Problem: at which strain along [100] under uniaxial stress does the transverse strain of YTaSi2O8 (I-4m2) reach -0.17 %, within 0.04 %? Calculations with SevenNet-l3i5 in SevenNet answer this. Only the following settings are available: -2, -1, +1 and +2 %.

To begin, -1 % is tried, giving 0.18 %. Here the value is too high. It is known that a crystal that is stretched in one direction usually shrinks across it, so +1 % is chosen next. The run gives -0.17 %. The search therefore ends here, after two runs, with a result close enough to -0.17 %.